At what biaxial strain in the (001) plane does the mean nearest-neighbour distance of WO3 (P4/ncc) reach 1.8404 Å, within 0.0002 Å? We answer this with PBEsol calculations in SIESTA. Only a fixed set of settings can be run: -2, -1, 0, +1 and +2 %.

Our first setting is 0 %. It gives 1.8372 Å. The last value was too low. Since stretching a crystal usually moves its atoms apart, the right move is toward +2 %. The result there is 1.8405 Å. That is within the tolerance, so the search stops here.